Adjusting biaxial strain in the (001) plane to reach a chosen minimum direct gap in HfTi2GeO8 (P2)

Aim: find the biaxial strain in the (001) plane at which the minimum direct gap of HfTi2GeO8 (P2) reaches 5.167 eV, within 0.020 eV. Calculations with GLLB-SC in GPAW answer this. These calculations start from structures relaxed with another method, r2SCAN. Calculations can be done at -1.2, 0, +1.2 and +2.4 % and at no other setting.

First run at 0 %. Result: 5.032 eV. The result lies below the target. A second run at +1.2 % is needed to find the direction. It gives 4.905 eV. From the last two runs, a straight line puts the target at about -1.3 %. At -1.2 %, the closest setting, the run gives 5.174 eV. This lies within the tolerance. The search is complete after three runs.

The runs are collected in the table below. The order is that of execution.

| strain (%) | minimum direct gap (eV) |
|---|---|
| 0 | 5.032 |
| 1.2 | 4.905 |
| -1.2 | 5.174 |